This section seeks the thickness of a film with (001) faces at which MgC2 (I4/mmm) attains an electron affinity of 3.6 eV, to within 0.1 eV, using PBE as implemented in GPAW. Calculations are available only at 5.6, 8.4, 11.3 and 14.1 Å, so the answer can be given only in terms of these settings.

A first calculation at 14.1 Å gives a value of 4.5 eV.
With the first run at one end of the range producing a value that was too high, only settings lying on one side were left to examine. Of these, 11.3 Å came next, and the result was 4.4 eV.
The last step went in the right direction but not far enough, so the next run is made further on, at 8.4 Å, giving 4.1 eV.
Since the step moved towards the target but did not reach it, the next run goes further in the same direction, to 5.6 Å, and returns 3.6 eV.
This falls within the tolerance around the target of 3.6 eV, so the search closes after four runs.